For SiC (zinc blende), we seek the biaxial strain in the (111) plane giving a birefringence of 0.0266, with a tolerance of 0.0010, from PBE calculations carried out in VASP. Calculations are available only at -1.5, -1, -0.5 and 0 %.

A first run at -0.5 % returns 0.0095. The result lies below the target. To establish the direction, a second run at -1 % is needed, and it gives 0.0170.

Drawing a straight line through the last two results gives about -1.64 % for the target. At -1.5 %, the nearest setting available, the result is 0.0265. The target of 0.0266 is thus met within the tolerance, and the search stops here.